Using PBE in VASP, we searched for the pressure at which BaSrCd4As4 (P-3m1) has a minimum direct gap of 0.232 eV, within 0.010 eV. Only 0, 0.5, 1 and 2 GPa are available as settings for the runs.

We started at 0 GPa. This gives 0.146 eV. An extreme setting was tried first. It gave a value that was too low, which left settings on one side only. The second run, with 0.5 GPa, gave 0.177 eV. The linear estimate is 1.39 GPa. The nearest setting we can use is 1 GPa. It gives 0.206 eV. The value moved toward the target but did not reach it. The next run, at 2 GPa, gives 0.261 eV. No available setting reaches 0.232 eV within the tolerance. The two neighbouring settings 1 GPa and 2 GPa give results on either side of it. Of these, 1 GPa is closer, with 0.206 eV. Linear interpolation places the target at about 1.47 GPa.